## Search over share of Se replaced by S for a chosen lattice parameter c of Ge6TeSe5 (Cm)

Target: a lattice parameter c of 6.7297 Å for Ge6TeSe5 (Cm), within 0.0100 Å. Setting varied: share of Se replaced by S. Each run is calculated with PBEsol in GPAW. Calculations can be performed at 0, 40, 60, 80 and 100 % only.

The first run, at 100 %, gives 6.6288 Å. With the first run at an end of the range and its value too low, only one direction is left to explore. The workflow continues with 80 %: 6.6863 Å. The linear estimate from the last two runs is about 65 %. The run at 60 %, the closest available setting, gives 6.7314 Å. That lies within the tolerance, which ends the search.